So for SrHfO3 (cubic perovskite), we're looking for the share of Sr replaced by Ba where the volume per atom comes out at 14.604 Å³, within 0.020 Å³. The runs are PBE, done in VASP 6.6.1. We can't pick any setting we like. We can run at 0, 25, 50 and 75 %, and only there.

Start with 25 %. It comes out at 14.315 Å³.
The value is too low. To see which way it moves, we need a second run. At 50 % it's 14.459 Å³.
Draw a straight line through the last two runs. It hits the target at about 75 %. The nearest setting we can use is 75 %. There we get 14.602 Å³.
That is close enough to 14.604 Å³. The search is done after three runs.